Searching crystals that contain gallium for a given effective hole mass

The workflow calculates the effective hole mass of 10 crystals that contain gallium, one at a time. It stops when a result lies within 0.020 mₑ of 0.238 mₑ. The calculations use rSCAN in GPAW 26.7.0. The structures used here come from a prior relaxation with PBEsol.

Each candidate has a minimum direct gap from earlier calculations. These values are collected in the following table.

| candidate | structure | minimum direct gap (eV) |
|---|---|---|
| AlGa2As2P | I-4m2 | 1.819 |
| GaInS2 | Pmn2_1 | 2.143 |
| Al2GaInN4 | P-42m | 2.446 |
| AlGaInAs3 | Imm2 | 0.973 |
| ScAlGa2N4 | P-42m | 3.491 |
| Ga8AsP7 | Cm | 1.180 |
| ScGaP2 | P3m1 | 1.757 |
| GaInTeS | Pmn2_1 | 1.357 |
| Ga2S3 | R-3c | 1.303 |
| AlGa2BN4 | P-42m | 3.518 |

Earlier results for crystals that contain gallium show that those with a larger minimum direct gap mostly have a larger effective hole mass. This guides the choice of candidates.

The search starts with AlGa2BN4. The result is 0.610 mₑ.

The value is too high. GaInS2 is calculated next, because its minimum direct gap of 2.143 eV is smaller. The result is 0.466 mₑ.

This result is too high. The next candidate therefore has a smaller minimum direct gap. It is ScGaP2, with a minimum direct gap of 1.757 eV. Its result is 0.347 mₑ.

A straight line through the last two results puts the target at a minimum direct gap of about 1.403 eV. Among the remaining candidates, GaInTeS comes nearest, at 1.357 eV. It gives 0.364 mₑ.

The rule of thumb fails for GaInTeS, whose result moved away from the target. This shows that the minimum direct gap does not explain everything. The search proceeds. Since the value is too high, the next crystal needs a smaller minimum direct gap. Ga8AsP7 has a minimum direct gap of 1.180 eV. Its calculated value is 0.228 mₑ.

This is the crystal the search was looking for. It was found after five runs.